# Strain along [0001] under uniaxial stress and the density of W2MoSe2S4 (P3m1)

This section records a search for the strain along [0001] under uniaxial stress at which the density of W2MoSe2S4 (P3m1) equals 7.50 g/cm³ to within 0.01 g/cm³. All runs used PBE+D3(BJ) in VASP 6.6.1. Calculations are possible at -2, -1, 0, +1 and +2 % only, and at no other setting.

The first run, at 0 %, gives 7.64 g/cm³. The current value is too high. From physics, stretching a crystal usually lowers its density. The next setting is therefore +2 %, and there the value is 7.50 g/cm³. With this result the search is finished, after two runs in total.